This search covers 14 crystals of space group P6_3/mmc. The target volume per atom is 9.129 Å³, with a tolerance of 0.600 Å³. One candidate at a time is calculated with PET-OMAD-S, using UPET 0.3.1. The mean atomic mass of all candidates is already available. It is listed below.

| candidate | mean atomic mass (u) |
|---|---|
| Mg2PtPb | 113 |
| ScInO3 | 42 |
| Pd2Ge | 95 |
| MoN2 | 41 |
| AlCN2 | 17 |
| SrPtAs | 119 |
| Na2AgSn | 68 |
| Sc2Al | 39 |
| ZrAl2 | 48 |
| Sn | 119 |
| Li3Bi | 57 |
| Hf3Si2 | 118 |
| SrLiP | 42 |
| Ti3GaC2 | 40 |

We use a rule from earlier results for crystals of space group P6_3/mmc. In these crystals, the volume per atom mostly rises with the mean atomic mass. So a higher mean atomic mass points to a larger volume per atom.

We start with ZrAl2. The calculation gives 17.316 Å³.

The value lies above the target. So the next candidate should have a lower mean atomic mass. We take AlCN2, whose mean atomic mass is 17 u. The result is 8.869 Å³.

This crystal meets the target within the tolerance. No further candidates are needed.